**Selecting a crystal by minimum direct gap from a set of crystals of two elements**

Using PBE0@PBE calculations in GPAW, one crystal at a time, we look among 14 crystals of two elements for a minimum direct gap of 7.95 eV, within 0.30 eV. We start from structures that had already been relaxed with PBE.

The table below gives the mean atomic mass of each candidate, which is known in advance.

```
candidate  structure  mean atomic mass (u)
SnS             Pnma                  75.4
AlP         wurtzite                  29.0
SiO2          C222_1                  20.0
SiC         wurtzite                  20.0
SrS        rock salt                  59.8
SiGe            C2/m                  50.4
NaCl       rock salt                  29.2
RuSi           P2_13                  64.6
SiO2        P4_32_12                  20.0
AlN         wurtzite                  20.5
GeTe             R3m                 100.1
BaCl2       fluorite                  69.4
GeO2          P6_222                  34.9
GeF2            Pnma                  36.9
```

Earlier results for crystals of two elements show that mean atomic mass and minimum direct gap mostly move in opposite directions, so that a higher mean atomic mass tends to go with a smaller value of minimum direct gap. We use this to guide the choice among the candidates.

Beginning with SrS, we find 4.79 eV.

This is too low, so we turn to a crystal with a lower mean atomic mass: AlP, whose mean atomic mass is 29.0 u. It gives 3.81 eV.

This time the rule of thumb fails: AlP lies further from the target than before, so the mean atomic mass cannot be all that counts. The search continues. We are below the target and therefore move to a lower mean atomic mass. For SiO2 (C222_1), at 20.0 u, we find 8.06 eV.

This crystal is therefore the one we were looking for.